For AuCl (I4_1/amd), the share of Cl replaced by Br is sought at which the volume per atom equals 27.0 Å³ to within 0.2 Å³. The runs use PBE+D3(BJ) in VASP. Calculations can be done at 0, 25, 50, 75 and 100 % and at no other setting.

The first run, at 0 %, gives 24.7 Å³. A value that is too low at the outermost setting leaves a single direction open. The search therefore continues with 25 % and obtains 25.5 Å³. A straight line through the two latest results crosses the target near 72 %. The closest available setting is 75 %, and it yields 27.1 Å³. This is within the tolerance, and the search ends.